## Volume per atom of TaNb3N4 (R-3m) as a function of pressure

The target is a volume per atom of 10.573 Å³ for TaNb3N4 (R-3m), within 0.007 Å³. I varied the pressure and calculated each setting with r2SCAN in the unnamed plane-wave code. The settings available to me are 0, 1.5, 3 and 4.5 GPa, and nothing in between.

At 0 GPa, the first result is 10.713 Å³.
The current value is too high. The relevant fact here is that pressure lowers the volume per atom. Following it, the next setting is 1.5 GPa. That run gives 10.665 Å³.
The linear estimate from the last two runs is about 4.4 GPa. I used 4.5 GPa, the closest setting, and got 10.571 Å³.
This one is within the tolerance. The search is finished.